This search asks which biaxial strain in the (001) plane gives Pt (fcc) an in-plane stress of -4.478 GPa, within 0.800 GPa. The calculations are done with PBEsol in the unnamed code. Runs can be done at -3, -1.5, +1.5 and +3 %, but not at any setting in between or beyond.

We start at +3 % and get 5.137 GPa. The current result is too high. Given that more stretching needs more tensile stress, the setting -1.5 % is the sensible next step, and it yields -4.146 GPa. This lies within the tolerance, and we stop here after two runs.